Calculations with VASP at the PBEsol level are used to find the biaxial strain in its plane at which NbBiSe2S2 (single layer) has a mean nearest-neighbour distance of 2.5213 Å ± 0.0007 Å. The data set contains runs at 0, +1.5, +3 and +4.5 % and at no other settings.

Run 1: 0 %, result 2.5163 Å.

+3 % is chosen next. The value so far is too low, and stretching a crystal usually moves its atoms apart. The run with +3 % gives 2.5256 Å.

Fitting a straight line to the last two results puts the target near +1.6 %. The run at +1.5 %, the closest available setting, gives 2.5213 Å.

The result matches 2.5213 Å within the tolerance. The search ends after three runs.

The runs described above are listed below in the order in which they were made.

| strain (%) | mean nearest-neighbour distance (Å) |
|---|---|
| 0 | 2.5163 |
| 3 | 2.5256 |
| 1.5 | 2.5213 |